## Search over share of Br replaced by I for a target volume per atom in BeBr2 (Ibam)

At what share of Br replaced by I does the volume per atom of BeBr2 (Ibam) come to 31.9 Å³, within 0.3 Å³? To answer this, we carried out PBE+D3(BJ) calculations with VASP. Only the settings 0, 25, 62.5, 75 and 100 % are accessible in these calculations.

Starting at 0 %, we obtain 26.3 Å³.

Because the first run was made at an extreme setting and its value came out too low, the search can move in one direction only. With 62.5 %, the result is 31.1 Å³.

Fitting a straight line to the last two points gives an estimate of about 73 %. The next run is at the nearest available setting, 75 %, and gives 31.9 Å³.

This is within the tolerance of the target, and the search ends here.